**Maximum atomic spin moment across crystals that contain palladium**

The question is which of 12 crystals that contain palladium has a maximum atomic spin moment of 3.00 μB, within 0.10 μB. I calculated the maximum atomic spin moment for one candidate at a time, with PBE in Quantum ESPRESSO 7.5.

The density of states near the Fermi level of every candidate is already known from earlier calculations. I have listed them below.

| candidate | structure | DOS within 0.2 eV of the Fermi level (states/eV per atom) |
|---|---|---|
| Ni4PdPt | R-3m | 1.68 |
| MnNi6Pd | P4/mmm | 1.32 |
| Fe2Pd | Fmmm | 0.87 |
| CoNi2Pd | F-43m | 1.36 |
| Fe2Ni3Pd2Pt | Pmm2 | 0.80 |
| MnCoNi3Pd3 | Pmm2 | 1.11 |
| FePd3 | Fm-3m | 0.66 |
| Ni4Pd | Immm | 1.70 |
| Mn2Co3Pd3 | P-4m2 | 1.05 |
| Mn2Fe2Ni3Pd | Pmmm | 1.02 |
| MnFe3Co2Pd2 | P4mm | 0.56 |
| CoPd | Fd-3m | 1.13 |

Earlier results for crystals that contain palladium show that those with a higher density of states near the Fermi level mostly have a smaller maximum atomic spin moment. I used that to choose among the candidates. I started with Ni4PdPt, which gives 0.60 μB. The result is below the target. I moved to a crystal with a lower density of states near the Fermi level, Fe2Ni3Pd2Pt with 0.80 states/eV per atom. It comes out at 3.18 μB. Joining the last two results with a straight line, the target falls at a density of states near the Fermi level of about 0.86 states/eV per atom. Of the remaining crystals, Fe2Pd is closest, at 0.87 states/eV per atom. It gives 2.88 μB. The short answer is that the search found nothing. In total it took three runs. Based on what we computed and on the search rule, the density of states near the Fermi level we need lies between 0.80 states/eV per atom and 0.87 states/eV per atom. I went through the candidates we had not tried yet. None of them has a density of states near the Fermi level in that range. The best we got was 2.88 μB, for Fe2Pd.